Among 13 crystals of four elements, a crystal with an effective electron mass of 0.54 mₑ, within 0.05 mₑ, was sought. Candidates were calculated one after another using r2SCAN in VASP 6.6.1. For each candidate, band gap was available from earlier calculations and is shown here.

| candidate | structure | band gap (eV) |
|---|---|---|
| Li2TiTeO6 | R3 | 2.936 |
| ScTa2InO8 | P2 | 4.181 |
| Ca2LaRuO6 | C2/m | 0.960 |
| NaCa4AsO3 | P-6m2 | 1.247 |
| Cd4Hg2SeS5 | P3m1 | 0.319 |
| V4Fe4Bi3As | P-43m | 0.523 |
| CsRbPdBr6 | F-43m | 0.787 |
| Rb2B2SeS5 | P2_1 | 2.439 |
| LaMgNO | P4/mmm | 0.637 |
| BaSrZr2O6 | Fm-3m | 3.791 |
| AlGaInSb3 | Pm | 0.555 |
| KNaNb2O6 | R3 | 2.798 |
| Al4Cu4Se7S | Imm2 | 1.254 |

Candidates were picked using a trend seen in earlier results for crystals of four elements, where those with a larger band gap mostly showed a larger effective electron mass. The first calculation, for Rb2B2SeS5, gave 1.59 mₑ. To bring the value down toward the target, Cd4Hg2SeS5 was taken next for its smaller band gap of 0.319 eV. The result was 0.07 mₑ. A straight line through the last two results gave about 0.975 eV for the band gap at the target. The candidate left closest to this was Ca2LaRuO6, at 0.960 eV, and it gave 1.06 mₑ. The last two results, joined by a straight line, suggested a band gap of about 0.623 eV. The next run was therefore for LaMgNO, at 0.637 eV, and gave 0.26 mₑ. A straight line through the last two results put the target at a band gap of about 0.750 eV. Of the remaining candidates, CsRbPdBr6 came nearest, with 0.787 eV, and it gave 0.55 mₑ. Its result lay close enough to the target of 0.54 mₑ, so this was the crystal that was looked for.